r2SCAN+D4 calculations in the unnamed code, one candidate at a time, are used to find which of 12 films with (11-20) faces has an electron affinity of 4.01 eV to within 0.07 eV. The calculations used structures previously relaxed with r2SCAN.

From earlier calculations, the band gap of each candidate is known:

```
candidate	crystal structure	film	band gap (eV)
GaInAs2(11-20)	R3m	6.2 Å	0.63
HgZnTe2(11-20)	R3m	8.9 Å	1.42
Cd3SeS2(11-20)	P-3m1	7.7 Å	0.61
MgS2(11-20)	R-3m	10.0 Å	1.41
CaSb2O6(11-20)	P-31m	10.6 Å	2.51
Be4CdSe2S3(11-20)	R3m	3.6 Å	3.63
Al2In2P3N(11-20)	P3m1	5.8 Å	1.35
ZnHgTeSe(11-20)	P3m1	8.5 Å	1.52
ZnSe(11-20)	wurtzite	6.1 Å	2.81
Zn2BeSe2S(11-20)	P3m1	7.6 Å	3.04
MgZnSe2(11-20)	P3m1	8.3 Å	2.98
GaInBiAs(11-20)	R3m	11.0 Å	0.57
```

The choice of candidates follows a trend seen earlier for films with (11-20) faces. Those with a larger band gap mostly have a smaller electron affinity.

Cd3SeS2(11-20) is calculated first and gives 4.74 eV. Too high, so a crystal with a larger band gap is next: ZnHgTeSe(11-20) (band gap 1.52 eV). It gives 3.96 eV. This crystal matches the target within the tolerance, which ends the search after two runs.